At which pressure does the lattice parameter a of ReW2MoS8 (P-6m2) reach 3.163 Å, within 0.001 Å? This was determined with rev-vdW-DF2 calculations in Quantum ESPRESSO. Runs are restricted to 0, 0.5, 1, 1.5 and 2 GPa.

A value of 3.171 Å is obtained in the first run, at 0 GPa.

Given that pressure usually shortens the lattice parameters, and that the value so far is too high, the next setting is 0.5 GPa. It gives 3.166 Å.

The linear estimate based on the last two runs is about 0.80 GPa. Running at the nearest available setting, 1 GPa, yields 3.161 Å.

Between the adjacent settings 0.5 GPa and 1 GPa the results enclose 3.163 Å without either lying within the tolerance. A linear estimate between them gives about 0.80 GPa. The closest of the computed results is 3.161 Å, obtained for 1 GPa.